### Selecting among crystals that contain magnesium by maximum zone-centre phonon frequency without LO shift

Calculations with SevenNet-l3i5 in SevenNet are used to search 11 crystals that contain magnesium for one with a maximum zone-centre phonon frequency without LO shift of 851.97 cm⁻¹, within 30.00 cm⁻¹. Only one candidate is calculated at a time.

The search is guided by the mean atomic mass, which is known for each candidate and given in the table below.

\begin{tabular}{lrr}
\hline
candidate & structure & mean atomic mass (u) \\
\hline
MgAlHC & P4/mmm & 16 \\
Mg6Si2B & P-62m & 24 \\
MgCdW2O8 & P2 & 53 \\
MgBePb2As4 & I-4 & 93 \\
MgZnHgSe3 & P3m1 & 88 \\
Mg4AsI5 & P-62m & 81 \\
Mg2Al5 & I4/mmm & 26 \\
RbMg2BO3F2 & R32 & 26 \\
MgBe3O4 & P3m1 & 14 \\
MgCd2Hg3S6 & P3m1 & 87 \\
SrMg2CO & P3m1 & 33 \\
\hline
\end{tabular}

Among crystals that contain magnesium, a higher mean atomic mass has mostly been found to go with a lower maximum zone-centre phonon frequency without LO shift. The choice of candidates is guided accordingly.

The search is begun with RbMg2BO3F2, for which 1238.76 cm⁻¹ is obtained. The value lies above the target. A candidate with a higher mean atomic mass is therefore needed, and MgCdW2O8, with 53 u, is calculated, giving 838.02 cm⁻¹. This crystal is therefore the one sought, and the search is ended.